This record addresses the following question: which of 9 crystals of three elements has a formation energy of -0.88 eV/atom, within 0.10 eV/atom? The formation energy is calculated for one candidate at a time with PW91 in SIESTA 5.4.2.

Listed below is the mean atomic mass of each candidate, which is known beforehand.

| candidate | structure | mean atomic mass (u) |
|---|---|---|
| Ba2CuTe3 | P-6 | 120 |
| BaTiO3 | Amm2 | 47 |
| CsHgBr3 | cubic perovskite | 115 |
| AlCuO2 | R3m | 31 |
| VWO5 | I4mm | 45 |
| LaScO3 | I4/mcm | 46 |
| KTiO3 | P4mm | 27 |
| Ag2AuSn | Pmm2 | 133 |
| Zr2SiGe3 | Cm | 71 |

For crystals of three elements, earlier results indicate that mean atomic mass and formation energy mostly rise together. Candidates with a higher mean atomic mass are therefore expected to have a higher formation energy.

Calculated first, LaScO3 has a formation energy of -3.71 eV/atom. This result is too low. A crystal with a higher mean atomic mass is therefore next. This is Ag2AuSn, with a mean atomic mass of 133 u. It gives -0.05 eV/atom. The straight line through the two most recent results reaches the target at a mean atomic mass of about 113 u. CsHgBr3, whose mean atomic mass of 115 u is nearest, yields -1.29 eV/atom. A straight line through the last two results puts the target at a mean atomic mass of about 121 u. Of the remaining candidates, Ba2CuTe3 comes nearest (120 u) and gives -0.84 eV/atom. This value lies within the tolerance, which identifies the crystal sought. The search stops after four runs.